Which of 11 films that contain sodium has an ionisation energy of 10.2 eV, within 0.2 eV? I calculated the ionisation energy with LDA in Quantum ESPRESSO, one candidate at a time. I used crystal structures that had already been relaxed with PBEsol.

Here is the band gap of each candidate, as found in earlier calculations.

```
candidate        crystal structure                    film  band gap (eV)
NaBr(110)                rock salt                  12.6 Å            3.4
NaAsF6(001)                      –   8 Å, F at the surface            5.1
NaYSO(11-20)                  P3m1                   8.5 Å            2.7
NaHO(110)                   P2_1/m                   9.4 Å            2.8
NaAsBrF5(001)                    –  8 Å, Br at the surface            2.7
NaSi2N3(110)                Cmc2_1                  14.3 Å            3.2
Na3Sb(0001)               P6_3/mmc                   9.5 Å            0.5
NaGaTe2(101)                I4/mcm                  15.5 Å            0.6
Na2O(111)             antifluorite                  16.0 Å            1.7
NaAgH2F4(010)                 C2/m                   8.8 Å            2.5
NaSbTeSe(11-20)                R3m                  10.6 Å            0.8
```

Among films that contain sodium, earlier results suggest that a larger band gap mostly goes with a higher ionisation energy. That gave me a way to choose. I began with NaBr(110) and got 6.2 eV. The result is below the target, so I picked NaAsF6(001), whose band gap is larger at 5.1 eV. It gives 10.2 eV. That value is what I was looking for, so the search ends with this crystal.